Our goal is a crystal with a band gap of 1.029 eV, within 0.060 eV, among 10 films that contain mercury. With PBE in VASP, we calculate one candidate at a time until we find one. Earlier calculations already give the mean nearest-neighbour distance for each candidate, as listed in the following table.

| candidate | crystal structure | film | mean nearest-neighbour distance (Å) |
|---|---|---|---|
| ZnCdHg2S4(010) | Cm | 8.2 Å | 2.4182 |
| TiHgN2(11-20) | P3m1 | 6.9 Å | 1.9160 |
| MgHgS2(11-20) | R3m | 6.2 Å | 2.4333 |
| CdHg(11-20) | R-3m | 14.2 Å | 3.0491 |
| Mg2ZnHgTe4(11-20) | R3m | 9.1 Å | 2.7302 |
| Na3Al2Hg4(10-10) | – | 14 Å, Al at the surface | 2.9809 |
| ZnHg4Te5(100) | I-4m2 | 4.6 Å | 2.7406 |
| GaHg(001) | P2_13 | 11.4 Å | 2.7749 |
| LiHg3(0001) | P6_3/mmc | 9.6 Å | 3.0629 |
| NaHg(001) | Cmcm | 8.0 Å | 3.1435 |

Since earlier results for films that contain mercury show that those with a larger mean nearest-neighbour distance mostly have a smaller band gap, we let the mean nearest-neighbour distance guide our choice. The calculation for NaHg(001), our first candidate, yields 0.000 eV. Too low. A crystal with a smaller mean nearest-neighbour distance should bring us closer, so we try Mg2ZnHgTe4(11-20) with 2.7302 Å, which gives 1.551 eV. A straight line through the last two results puts the target at a mean nearest-neighbour distance of about 2.8693 Å. Nearest remaining: GaHg(001) (2.7749 Å), which gives 0.000 eV. Since we are below the target, the next candidate should have a smaller mean nearest-neighbour distance. We choose ZnHg4Te5(100), whose mean nearest-neighbour distance is 2.7406 Å, and get 1.305 eV. We were looking for a crystal that meets the target of 1.029 eV, and four runs have not produced one. Following the rule that guided the search and taking the results so far into account, such a crystal would need a mean nearest-neighbour distance somewhere between 2.7406 Å and 2.7749 Å. None of the candidates still untried lies in that range, so the search closes here, with the 1.305 eV of ZnHg4Te5(100) as the closest result.